Share of S replaced by Te and the maximum zone-centre vibration frequency of InS (Pnnm)

In this example, runs with PBEsol in the unnamed plane-wave code are made at different settings of share of S replaced by Te until the maximum zone-centre vibration frequency of InS (Pnnm) lies within 20.0 cm⁻¹ of 222.0 cm⁻¹. For this question, the available settings are 0, 25, 50, 75 and 100 % only.

Starting at 0 %, the calculation gives 317.7 cm⁻¹. An extreme setting was used first, and the value it produced is above the target. Because no setting lies further out, the search proceeds inward to 50 %, which gives 282.3 cm⁻¹. Continuing in the same direction, the next run is at 100 %, giving 180.2 cm⁻¹. From a linear estimate based on the last two runs, the target should be reached at roughly 80 %. The nearest available setting is 75 %, so the next run is made there. It gives 262.3 cm⁻¹. Results for the neighbouring settings 75 % and 100 % enclose the target of 222.0 cm⁻¹, but no available setting lies within the tolerance. The best result is that of 75 %: 262.3 cm⁻¹. A linear estimate places the target at about 87 %.